At which share of O replaced by S does the formation energy of Mg2ZnCdO4 (Pm) reach -1.9501 eV/atom, within 0.0500 eV/atom? Calculations with PBEsol in VASP 6.6.1 answer this. Calculations can be run at 0, 25, 50, 75 and 100 % and at no other settings.

At 75 %, the first calculation gives -1.2605 eV/atom.
To find the direction from a result that is too high, a second run is made at 50 %, giving -1.4640 eV/atom.
The direction was right but the step too short. Going further, to 25 %, gives -1.7181 eV/atom.
From a straight line through the last two results, the target lies near 2 %. At 0 %, the closest available setting, the result is -1.9644 eV/atom.
This meets the target -1.9501 eV/atom within the tolerance. The search ends here, after four runs.